The question addressed here is at which biaxial strain in the (0001) plane the band gap of NaRhO2 (R-3m) reaches 1.71 eV, within 0.01 eV. It is answered by SCAN calculations in VASP 6.6.1. The calculations were performed on structures relaxed beforehand with PBEsol. Calculations can be carried out only at 0, +1, +2 and +3 %.

The initial run is made at 0 % and yields 1.90 eV.

The search began at an extreme of the available settings. The value obtained there was too high, which leaves only settings on one side. Of these, +2 % is taken next and gives 1.71 eV.

Since this is within the tolerance, the search terminates here, having required two runs.